Using MACE-MPA-0 in MACE 0.3.16, I searched for the share of Ag replaced by Cu at which Ag4SO (P-43m) has a formation energy of −0.22 eV/atom, within 0.01 eV/atom. Calculations are possible at 0, 25, 50 and 100 % only, and at no other setting.

I started at 100 %, which gives −0.27 eV/atom. My first run used a setting at one end of the range, and its value came out too low. That leaves only the settings on one side, so I ran 25 % next. It gives −0.20 eV/atom.

A straight line through the two latest runs points to about 46 %. The nearest available setting is 50 %, where I obtained −0.23 eV/atom. That result lies close enough to the target of −0.22 eV/atom, and the search stops after three runs.